Among 8 crystals of space group P6_3/mmc that contain nitrogen, the aim is to find a crystal with a mean nearest-neighbour distance of 2.226 Å, within 0.010 Å. Each candidate is calculated in turn, using LDA in CP2K 2026.2. For all candidates the mean atomic mass is known in advance, as the following table shows.

| candidate | mean atomic mass (u) |
|---|---|
| MoN | 55.0 |
| BN | 12.4 |
| Ti2AlN | 34.2 |
| YN | 51.5 |
| TiN | 30.9 |
| ScN | 29.5 |
| Zr2SN2 | 48.5 |
| LaN | 76.5 |

For crystals of space group P6_3/mmc that contain nitrogen, a higher mean atomic mass has mostly been found together with a larger mean nearest-neighbour distance in earlier results. The search uses this to decide which candidate to calculate next.

The first calculation, for TiN, yields 1.993 Å. Since the result lies below the target, a crystal with a higher mean atomic mass is taken next: YN, at 51.5 u, which gives 2.283 Å. A straight line through the last two results puts the target at a mean atomic mass of about 47.5 u. Of the remaining candidates, Zr2SN2 comes closest with 48.5 u, and it gives 2.239 Å. With the last result too high, Ti2AlN is chosen next for its lower mean atomic mass of 34.2 u. Its calculation gives 2.230 Å. The result matches the target of 2.226 Å within the tolerance, so the search stops with this crystal.